Using HSE06@PBE in GPAW, we determine the pressure at which Si2PbC3 (P3m1) attains a minimum direct gap of 2.250 eV, to within 0.006 eV. We use crystal structures that were previously relaxed with PBEsol. We compute this quantity only at 0, 1.5, 3 and 6 GPa.

The first run, at 0 GPa, gives 2.139 eV. Because the first run sits at an extreme setting and its value falls short of the target, every remaining candidate lies on one side. The next run uses 3 GPa and yields 2.198 eV. A linear estimate from the last two runs puts the target near 5.6 GPa, so we run at 6 GPa, the closest available setting, and obtain 2.249 eV. The result meets the tolerance, and no further runs are needed.